### Locating a desired value of maximum zone-centre phonon frequency without LO shift among crystals of space group I-42m that contain oxygen

To find which of 11 crystals of space group I-42m that contain oxygen reaches a maximum zone-centre phonon frequency without LO shift of 824 cm⁻¹ to within 8 cm⁻¹, candidates were calculated in turn using PBEsol as implemented in VASP 6.6.1.

The table below lists the candidates together with their mean nearest-neighbour distance, taken from earlier calculations.

```
candidate  mean nearest-neighbour distance (Å)
CaLi2GeO4                                 1.89
Al4CN2O                                   1.91
Cs3TaO8                                   1.90
Rb3TaO8                                   1.87
KLaHf2O6                                  2.17
K3TaO8                                    1.84
Li3NbO4                                   1.90
Rb2KVO8                                   1.81
KNa2AsO4                                  2.00
Hf3SnO8                                   2.03
NaLaHf2O6                                 2.15
```

For crystals of space group I-42m that contain oxygen, earlier calculations indicate that the maximum zone-centre phonon frequency without LO shift is mostly lower where the mean nearest-neighbour distance is larger. The search made use of this. The search begins with Hf3SnO8, which gives 705 cm⁻¹. As the value is below the target, Rb3TaO8 is chosen next for its smaller mean nearest-neighbour distance of 1.87 Å, and it gives 903 cm⁻¹. A linear estimate from the two latest results places the target near a mean nearest-neighbour distance of 1.93 Å. The nearest remaining crystal is Al4CN2O (1.91 Å), which yields 818 cm⁻¹. Its result meets the target of 824 cm⁻¹ within the tolerance, which identifies it as the crystal sought.